We search for the biaxial strain in the (100) plane that brings the strain normal to the plane of Si3GeO8 (C2/m) to 1.011 % ± 0.100 %, using CHGNet 0.3.0 in the chgnet package. Calculations are available only at -1, -0.5, +0.5 and +1 %.

The search begins at +0.5 %, with a result of -0.525 %. The value so far is too low. Since a crystal that is stretched in a plane usually gets thinner across it, the next run uses -0.5 %, which gives 0.522 %. A straight line through the two latest results crosses the target at roughly -0.97 %. With -1 % as the nearest available setting, the run gives 1.045 %. This meets the target within the tolerance, which ends the search.